Screening crystals that contain yttrium for a crystal with a given formation energy

Using PBE in the unnamed plane-wave code, we calculate the formation energy of 11 crystals that contain yttrium one by one until a value of -3.24 eV/atom, within 0.10 eV/atom, turns up.

We start from the mean nearest-neighbour distance of each candidate, known from earlier calculations:

```json
[
  {"candidate": "YTaPb2O6 (Amm2)", "mean nearest-neighbour distance (Å)": 2.0650},
  {"candidate": "YGa2N3 (P-3m1)", "mean nearest-neighbour distance (Å)": 2.2264},
  {"candidate": "RbYCr2O6 (P4/mmm)", "mean nearest-neighbour distance (Å)": 2.0551},
  {"candidate": "LuYTi2O6 (P4/mmm)", "mean nearest-neighbour distance (Å)": 2.0942},
  {"candidate": "YGa5N6 (P3m1)", "mean nearest-neighbour distance (Å)": 1.9917},
  {"candidate": "YGaIn2N4 (Pmm2)", "mean nearest-neighbour distance (Å)": 2.2805},
  {"candidate": "YInO3 (R32)", "mean nearest-neighbour distance (Å)": 2.1999},
  {"candidate": "YInN2 (I4/mmm)", "mean nearest-neighbour distance (Å)": 2.3572},
  {"candidate": "YSc4GaN6 (C2)", "mean nearest-neighbour distance (Å)": 2.2273},
  {"candidate": "YAlIn2N4 (Pmm2)", "mean nearest-neighbour distance (Å)": 2.2393},
  {"candidate": "Y2Si2O7 (P2_1/m)", "mean nearest-neighbour distance (Å)": 1.7382}
]
```

Earlier results for crystals that contain yttrium point to a trend. A larger mean nearest-neighbour distance mostly comes with a higher formation energy, so we pick candidates accordingly.

First up is YSc4GaN6, which gives -1.47 eV/atom. That result is too high, so a crystal with a smaller mean nearest-neighbour distance comes next: YGa5N6, whose mean nearest-neighbour distance is 1.9917 Å. It gives -0.52 eV/atom. This step, to YGa5N6, went against the expected trend and away from the target. So the mean nearest-neighbour distance is only part of the picture, and the search continues. Since the value is too high, we try Y2Si2O7, which has a smaller mean nearest-neighbour distance of 1.7382 Å. Result: -3.22 eV/atom. That matches the target within the tolerance. This crystal is the one we were looking for.